Using share of Hf replaced by Sn to adjust the density of HfC (zinc blende)

Calculations with PBE in GPAW are used to answer one question: at which share of Hf replaced by Sn does HfC (zinc blende) reach a density of 9.5 g/cm³, within 0.2 g/cm³? Only a fixed set of settings can be run: 0, 25, 50, 75 and 100 %.

Our first run is at 25 %. It yields 9.0 g/cm³. This falls short of the target. A single run cannot tell us which way to move, so we add a run at 0 %. It gives 9.8 g/cm³. No setting gives a result within the tolerance. The target, 9.5 g/cm³, lies between the results for the neighbours 0 % and 25 %. The closer of these is 0 %, at 9.8 g/cm³. If we interpolate linearly, the target would be reached at about 9 %.